## Search for a specified maximum gap near the Fermi level among point defects in crystals that contain oxygen

Among 12 point defects in crystals that contain oxygen, a crystal with a maximum gap near the Fermi level of 3.59 eV within 0.10 eV is sought. The maximum gap near the Fermi level is obtained for one candidate after another from PBEsol calculations in GPAW.

The candidates and their change in volume per atom, as obtained in earlier calculations, are listed in the table below.

\begin{tabular}{lrrr}
\hline
candidate & crystal structure & defect & change in volume (\%) \\
\hline
Cu2O & Pn-3m & Mg-doped, cell of 24 atoms & 2.13 \\
Y2ScInO6 & R3 & 25\% Zn & -2.96 \\
W3MoO12 & P4 & F-doped, cell of 32 atoms & 2.43 \\
SiO2 & P4\_2/mnm & P-doped, cell of 24 atoms & 8.71 \\
SiGeN2O & Cm & 8.33\% S & 3.75 \\
Ba2LaNbO6 & C2/m & 8.33\% Cl & 5.63 \\
BaZrO3 & cubic perovskite & K-doped, cell of 35 atoms & -0.12 \\
La2O3 & P-3m1 & F-doped, +1.5\% biaxial strain in the (0001) plane, cell of 30 atoms & -0.18 \\
GeSnO4 & P-42\_1m & Bi-doped, cell of 24 atoms & 3.41 \\
GeO2 & P4\_2/mnm & 6.25\% F, −1.6\% biaxial strain in the (001) plane & 2.34 \\
ZnO & zinc blende & 25\% Cl & 18.98 \\
HfTi3O8 & Cmmm & 12.5\% N & 2.05 \\
\hline
\end{tabular}

Previous results for point defects in crystals that contain oxygen suggest that a larger change in volume per atom is mostly accompanied by a smaller maximum gap near the Fermi level. The next candidate is chosen on this basis.

A first calculation, for Bi-doped GeSnO4, gives 0.41 eV. To raise the result, the next crystal has a smaller change in volume per atom: Y2ScInO6 with 25% Zn, at -2.96 %. Its calculation gives 3.62 eV. The crystal sought has thus been found after two runs.